# Search among crystals of three elements for a set effective electron mass

Among 11 crystals of three elements, one with an effective electron mass of 0.30 mₑ (tolerance 0.02 mₑ) is sought. The effective electron mass is calculated candidate by candidate using HSE06 in VASP. Previously calculated values of the band gap are as follows for each candidate.

```json
[
  {"candidate": "SrSiO3 (cubic perovskite)", "band gap (eV)": 4.76},
  {"candidate": "Si3SnO8 (P-4m2)", "band gap (eV)": 5.58},
  {"candidate": "CaPb2O5 (C2/c)", "band gap (eV)": 1.65},
  {"candidate": "Mn3BeSe4 (P-43m)", "band gap (eV)": 2.19},
  {"candidate": "ScRhS (half-Heusler)", "band gap (eV)": 0.35},
  {"candidate": "GaCuS2 (R-3m)", "band gap (eV)": 1.62},
  {"candidate": "Ga2SiSe (I-42d)", "band gap (eV)": 1.77},
  {"candidate": "B4SbP3 (I-42m)", "band gap (eV)": 1.66},
  {"candidate": "ZnBeTe2 (Pmc2_1)", "band gap (eV)": 2.41},
  {"candidate": "In6AsN5 (P31m)", "band gap (eV)": 0.43},
  {"candidate": "GaCuS2 (I-42d)", "band gap (eV)": 2.20}
]
```

For crystals of three elements, previous results suggest that the effective electron mass is mostly larger when the band gap is larger, and the candidates are chosen with this in mind. The search starts with GaCuS2 (I-42d), which gives 0.20 mₑ. This is too low, so a crystal with a larger band gap is tried next: SrSiO3, whose band gap is 4.76 eV. It gives 0.33 mₑ. Since this lies above the target, the next candidate is ZnBeTe2, with a smaller band gap of 2.41 eV. It gives 0.31 mₑ. That matches the target of 0.30 mₑ, and the search stops after three runs.